Which biaxial strain in the (111) plane gives AlSb (zinc blende) a density of 4.367 g/cm³, within 0.010 g/cm³? Calculations with PET-OMat-S+D3(BJ) in UPET will tell us. The runs available to us cover -2, -1, 0, +1 and +2 %, and nothing in between.

The first run, at 0 %, gives 4.239 g/cm³.

We are too low at this point. The physics helps here: stretching a crystal usually lowers its density. So we move to -1 %, and that gives 4.300 g/cm³.

Drawing a straight line through these two points, the target falls at roughly -2.1 %. We go to -2 %, the closest setting we can use, and get 4.362 g/cm³.

Close enough to 4.367 g/cm³, and the search ends after three runs.